**Choosing the biaxial strain in the (001) plane that gives CrFeI4 (Cmmm) its target density of states near the Fermi level**

Problem: at which biaxial strain in the (001) plane does the density of states near the Fermi level of CrFeI4 (Cmmm) reach 0.792 states/eV per atom, to within 0.002 states/eV per atom? This is answered by calculations with PBEsol in GPAW. The runs are restricted to -2, -1, 0, +1 and +2 %, and no other settings are available.

The first run, at -2 %, gives 0.688 states/eV per atom.

Since the first run was already at an end of the range and came out too low, all remaining settings lie on one side. -1 % is next and gives 0.730 states/eV per atom.

Right direction, but not far enough. The next run, at 0 %, gives 0.768 states/eV per atom.

A linear estimate from the last two runs puts the target near +0.6 %. We take the closest setting, +1 %, and obtain 0.793 states/eV per atom.

That is close enough to the target, so we stop here.